Among 10 crystals that contain sulfur I want to find one with an effective electron mass of 0.54 mₑ, within 0.03 mₑ. The effective electron mass is computed with PBE+D3(BJ) in GPAW for one candidate after another. I start from the minimum direct gap of the candidates, which is known from earlier calculations:

| candidate | minimum direct gap (eV) |
|---|---|
| NbSeSBr2 (C2/m) | 0.9 |
| Hf5Se2S8 (P-3m1) | 1.3 |
| BaS (rock salt) | 2.3 |
| WMo2SeS5 (P3m1) | 1.5 |
| Zn3TeSeS (P3m1) | 0.4 |
| PtSn3Se3S5 (Pm) | 0.7 |
| GeS2 (P4_2/nmc) | 1.2 |
| BeCd2SeS2 (P3m1) | 1.0 |
| In4Se3S (P-6m2) | 0.4 |
| Cd3Bi2S2Cl8 (C2/m) | 2.8 |

I rely on a pattern seen earlier for crystals that contain sulfur: those with a larger minimum direct gap mostly show a larger effective electron mass.

For NbSeSBr2, the first candidate, I find 1.53 mₑ.

Since the value lies above the target, I choose a crystal with a smaller minimum direct gap. This is In4Se3S (0.4 eV), which gives 0.08 mₑ.

A linear estimate from the last two runs gives a minimum direct gap of about 0.6 eV. The closest candidate still available is PtSn3Se3S5, at 0.7 eV, and it comes out at 0.57 mₑ.

That is within the tolerance, so this is the crystal I was looking for.